Point defects in crystals that contain cadmium: selection by defect formation energy

The task is to find, among 15 point defects in crystals that contain cadmium, one with a defect formation energy of 1.41 eV to within 0.20 eV. Candidates are calculated one by one with PET-MAD-S 1.6 in UPET.

For each candidate, the maximum shift of a host atom has already been calculated. The values are as follows.

```
candidate    crystal structure                                                                        defect  max. shift of a host atom (Å)
Be4CdCu                  F-43m                                                  Be vacancy, cell of 23 atoms                          0.099
MgCd2Hg3Te6               P3m1                                    Cd vacancy (site 2 of 2), cell of 35 atoms                          0.364
CdPb4Te4S                  R3m                             Te-on-Pb antisite (site 2 of 4), cell of 30 atoms                          0.625
CdTe               zinc blende                                           Te-on-Cd antisite, cell of 32 atoms                          0.280
Na2CdPb                  F-43m                                                  Cd vacancy, cell of 31 atoms                          0.363
ZnCdTe2                    R3m                          Te vacancy (next to 3 Cd and 1 Zn), cell of 27 atoms                          0.798
Zn2CdHgS4                 P3m1                                           Cd-on-Hg antisite, cell of 32 atoms                          0.044
CdAuSb            half-Heusler                                                  Sb vacancy, cell of 23 atoms                          0.183
Cd4SeS3                   P3m1                                             Cu interstitial, cell of 33 atoms                          0.144
Na2Cd3S4                 P-43m                                             Na interstitial, cell of 37 atoms                          0.176
Cd2TeSe                   C222  Cd-on-Te antisite, −3.6% biaxial strain in the (110) plane, cell of 32 atoms                          0.938
Be2Cd2TeS3                P3m1                             Cd-on-Be antisite (site 1 of 2), cell of 32 atoms                          0.311
Cd2AsP3                     C2                                              P interstitial, cell of 25 atoms                          1.804
Cd2SeS                    P3m1                                            Se-on-S antisite, cell of 36 atoms                          0.085
ZnCd2Se2S                I-4m2                                                  Se vacancy, cell of 29 atoms                          0.764
```

In earlier results for point defects in crystals that contain cadmium, those with a larger maximum shift of a host atom have mostly shown a higher defect formation energy. The search makes use of this.

The Na interstitial in Na2Cd3S4 is taken first. Its defect formation energy is -1.12 eV. With the result below the target, the Cd-on-Te antisite in Cd2TeSe follows, having a maximum shift of a host atom of 0.938 Å, which is larger. Its result is 2.68 eV. A straight line through the last two results puts the target at a maximum shift of a host atom of about 0.683 Å. Of the candidates left, the Te-on-Pb antisite in CdPb4Te4S comes nearest (0.625 Å), and it gives 2.10 eV. From the last two results, a linear estimate suggests a maximum shift of a host atom of about 0.253 Å. The remaining candidate nearest to this is the Te-on-Cd antisite in CdTe (0.280 Å), giving 1.43 eV. This crystal meets the target within the tolerance and is the one sought, found after four runs.